Which of 9 crystals that contain indium has a band gap of 0.8 eV, within 0.1 eV, was determined by calculating the band gap of the candidates one by one with r2SCAN in VASP. The candidates are listed below together with their known mean atomic mass.

| candidate | structure | mean atomic mass (u) |
|---|---|---|
| YGaIn2N4 | Cm | 55.5 |
| YScInN3 | I4mm | 48.5 |
| Sc2Al3In2N7 | R3m | 35.6 |
| Mg6InCd | P-6m2 | 46.6 |
| Al2Ga3In2BP8 | Pm | 47.0 |
| In4TeS3 | Pm | 85.4 |
| ScInSi2O7 | C2 | 29.8 |
| InNi2Ag3 | P-6m2 | 92.6 |
| InPb4Te5 | I4/mmm | 158.2 |

Earlier results for crystals that contain indium show that those with a higher mean atomic mass mostly have a smaller band gap. This trend was used to guide the choice of candidates.

The search was started with YScInN3, giving 1.1 eV. As the value was too high, YGaIn2N4 was taken next because of its higher mean atomic mass of 55.5 u. A value of 0.8 eV was obtained. This crystal is therefore the one that was sought, and the search was ended.